Search over strain along [010] under uniaxial stress for BaSrHfSnO6 (Pmmm), target mean nearest-neighbour distance 2.2283 Å within 0.0006 Å, using r2SCAN+SOC in the unnamed plane-wave code. Choice of setting is restricted to -1.6, -0.8, 0, +0.8 and +1.6 %.

First run at +0.8 %: 2.2265 Å. The value is too low. Since stretching a crystal usually moves its atoms apart, the next setting is +1.6 %, which gives 2.2280 Å. That meets the target of 2.2283 Å within tolerance after two runs. Search complete.